Choosing the biaxial strain in the (0001) plane that gives Al2In3As5 (R3m) a wanted minimum direct gap

The question here is at which biaxial strain in the (0001) plane the minimum direct gap of Al2In3As5 (R3m) reaches 0.735 eV, within 0.005 eV, and we answer it with r2SCAN calculations in the unnamed plane-wave code. What we have to work with is a fixed set of settings, namely -1, 0, +1 and +2 %.

The first run is at +2 %, and it comes out at 0.638 eV. An extreme setting was tried first, and its value is too low. The search therefore moves to the remaining side, starting with +1 %, which yields 0.687 eV. From the last two runs, a straight line suggests about 0.0 %. So 0 % is next, being the nearest we have, and it comes out at 0.721 eV. Right direction, not enough distance, so we push on to −1 %, which gives 0.735 eV. So we have hit the target of 0.735 eV within the tolerance, and it took four runs in total.